Using PBEsol in VASP, we search for the pressure at which the mean nearest-neighbour distance of ZrTa2NbSi4 (Pmmm) equals 2.5819 Å, give or take 0.0020 Å. Since calculations could be done at 0, 3, 6 and 9 GPa only, the question must be answered among these values.

A first calculation at 0 GPa yields 2.6025 Å.
3 GPa is the next choice: the value is too high, and pressure usually brings the atoms closer together. It yields 2.5917 Å.
The linear estimate from the last two runs is about 5.7 GPa. The nearest setting we can use is 6 GPa, giving 2.5815 Å.
The result is therefore acceptable and no further runs are needed.